### Selecting from crystals of space group Pm-3m for a required bulk modulus

Using PBEsol in VASP, we calculate the bulk modulus of 12 crystals of space group Pm-3m one after the other until one of them comes within 10 GPa of 63 GPa. We start from results that are already available. Earlier calculations give the following values of mean nearest-neighbour distance for the candidates.

| candidate | mean nearest-neighbour distance (Å) |
|---|---|
| ZnSn3Te4 | 3.074 |
| Sc3PbSe4 | 2.803 |
| Ti3NbC4 | 2.169 |
| Ta3NbC4 | 2.222 |
| La3TlC | 2.795 |
| Y3InC | 2.634 |
| In4C3N | 2.369 |
| La4TeS3 | 2.990 |
| K4ClF3 | 2.826 |
| Mg3CdO4 | 2.198 |
| SrPb3S4 | 2.959 |
| Ba4TeS3 | 3.256 |

In crystals of space group Pm-3m, as earlier results show, the bulk modulus mostly decreases as the mean nearest-neighbour distance becomes larger. This served as our guide in the search.

Our first candidate, In4C3N, gives a bulk modulus of 149 GPa. Since the value is too high, the next choice is Y3InC, with a larger mean nearest-neighbour distance of 2.634 Å. Its result is 84 GPa. A linear estimate from the last two results gives a mean nearest-neighbour distance of about 2.720 Å. The closest remaining candidate is La3TlC, at 2.795 Å. It gives 61 GPa. Since this crystal meets the target, we stop here.